Search for a specified change in volume per atom in indium-doped crystals

The aim is to find, among 12 indium-doped crystals, one whose change in volume per atom equals −1.04 % within 0.20 %. Candidates are calculated one at a time with PET-OMat-S, using UPET. The distance to the site's neighbours of each candidate is known from earlier calculations and is listed below.

```
candidate      crystal structure                                                               defect  mean distance to neighbours (Å)
SrF2                    fluorite                                           In-doped, cell of 24 atoms                             2.50
BaTiO3                  P6_3/mmc                                           In-doped, cell of 30 atoms                             2.16
Cu2HgGeS4                  I-42m  In-doped, +1.5% biaxial strain in the (001) plane, cell of 32 atoms                             2.55
TaMoN2                       P-6                                           In-doped, cell of 36 atoms                             2.27
TaNbSi2C4                   P3m1                                           In-doped, cell of 32 atoms                             2.21
CuAgHgSiSe4                  I-4                                           In-doped, cell of 32 atoms                             2.78
MgGeN2                      P3m1                                           In-doped, cell of 36 atoms                             2.06
WSnO5                         Cm                                           In-doped, cell of 42 atoms                             2.25
PbSe                   rock salt                                           In-doped, cell of 32 atoms                             3.03
CaSO4                       Cmcm                                           In-doped, cell of 48 atoms                             2.52
Zn2GeSnO6                     R3                                           In-doped, cell of 40 atoms                             2.15
Ag2HgSnTe2Se2               Fmm2                                           In-doped, cell of 32 atoms                             2.74
```

Earlier results for indium-doped crystals show that those with a larger distance to the site's neighbours mostly have a smaller change in volume per atom. This guides the choice of candidates.

We start with In-doped WSnO5, which gives 0.06 %.

To lower the result, we select In-doped SrF2, with a larger distance to the site's neighbours of 2.50 Å. Its value is −1.00 %.

This matches the target of −1.04 %, so the search ends with this crystal.